Which of 11 films that contain germanium has an ionisation energy of 4.42 eV, within 0.10 eV? The ionisation energy is calculated with RPBE in SIESTA, one candidate at a time. The atomic positions and cells come from an earlier relaxation with PBEsol. The following table shows the band gap of each candidate. These values come from earlier calculations.

```
candidate      crystal structure              film  band gap (eV)
GeSn2N4(010)              P2_1/m             6.6 Å           0.46
K2GeF6(10-10)              P-3m1            19.5 Å           6.16
Si3Ge2(100)                 C2/m   9.8 Å, H-capped           1.12
TiGeO4(100)                 Cmmm            12.8 Å           1.59
MgGeN2(11-20)               P3m1             8.0 Å           0.84
GeTe(11-20)                  R3m             8.3 Å           0.62
GeSn(0001)                  R-3m  14.1 Å, H-capped           0.21
Si2Ge3Sn(100)              I-4m2   4.0 Å, H-capped           1.58
GeSnO4(001)               P2_1/c             9.8 Å           0.86
ZnGeN2(010)               P2_1/c            15.9 Å           1.70
Si2GeC(010)                   Cm             6.8 Å           0.33
```

For films that contain germanium, the band gap and the ionisation energy tend to rise together. Earlier results show that a larger band gap mostly means a higher ionisation energy. The search follows that hint. Starting with GeSnO4(001), we get 7.23 eV. That is too high, so the next candidate should have a smaller band gap. The choice is GeSn(0001), whose band gap is 0.21 eV. It gives 4.38 eV. This crystal matches 4.42 eV closely enough. The search is over.